Finding the biaxial strain in the (110) plane that gives HfN (rock salt) a desired Drude plasma energy

Calculations with PBEsol in the unnamed code are used to determine the biaxial strain in the (110) plane at which HfN (rock salt) reaches a Drude plasma energy of 9.38 eV, allowing a deviation of 0.01 eV. Calculations are available only at -1.2, 0, +1.2 and +2.4 %, so the answer can be given only in terms of these settings.

The search begins at 0 %, where the calculation yields 9.34 eV. This value is below the target, and to find out which way to proceed a second run is made at +1.2 %, which gives 9.16 eV. Since the step went in the wrong direction, a run on the opposite side, at −1.2 %, follows. It gives 9.40 eV. At this point the search stops without success. The results for −1.2 % and 0 % enclose the target of 9.38 eV, yet these neighbouring settings both miss the tolerance. Of the two, −1.2 % comes closest with 9.40 eV, and a linear estimate between them puts the target at approximately −0.8 %.